# The density of states near the Fermi level we want: a search through crystals of space group Fm-3m that contain chlorine

I search 9 crystals of space group Fm-3m that contain chlorine for a density of states near the Fermi level of 1.00 states/eV per atom, within 0.02 states/eV per atom. Each candidate gets its own PBE calculation in GPAW. The table below lists the volume per atom of each candidate from earlier calculations.

| candidate | volume per atom (Å³) |
|---|---|
| ZrNbCl6 | 30.191 |
| K2WCl6 | 27.302 |
| Rb2MoCl6 | 29.573 |
| HfNbCl6 | 29.933 |
| Cs2MoCl6 | 32.586 |
| Rb2WCl6 | 29.200 |
| VCrCl2F6 | 12.907 |
| VMoCl2F6 | 13.598 |
| Cs2TaCl6 | 32.942 |

For crystals of space group Fm-3m that contain chlorine, earlier results show the density of states near the Fermi level mostly falling as the volume per atom rises. I use this to pick the next candidate. Rb2WCl6 goes first, at 1.34 states/eV per atom. That is too high, so I take a crystal with a larger volume per atom next: Cs2TaCl6, whose volume per atom is 32.942 Å³. It gives 1.01 states/eV per atom. This lies within the tolerance, so the search ends with this crystal after two runs.